# Search over pressure for a target volume per atom in FeSi (P2_13)

At which pressure does the volume per atom of FeSi (P2_13) come to 10.03 Å³, within 0.03 Å³? Calculations with LDA in GPAW give the answer. Calculations are available only at the following settings: 0, 4, 8, 12 and 16 GPa.

Starting at 0 GPa, we obtain 10.49 Å³. At this point the result is too high. It is known that pressure lowers the volume per atom. The search therefore continues with 8 GPa, and the value becomes 10.19 Å³.

Drawing a straight line through the last two results, we expect the target at about 12.3 GPa. The run at 12 GPa, the nearest setting we can use, gives 10.05 Å³. Since this is within the tolerance, the search is complete.